I wanted to find the biaxial strain in its plane at which TaS2 (single layer) has a film height of 3.144 Å, give or take 0.004 Å, and used PET-OMat-S in UPET 0.3.1 to get there. The only settings I can do runs at are -2, -1, 0, +1 and +2 %.

First I tried 0 %. That gives 3.123 Å. That is too low, and one run doesn't tell me which way to go, so I made a second run at +2 %. It gives 3.081 Å.

A straight line through the last two runs reaches the target at about -1.0 %. The nearest setting I can use is -1 %, which gives 3.144 Å. This is close enough to 3.144 Å, so no further runs were needed.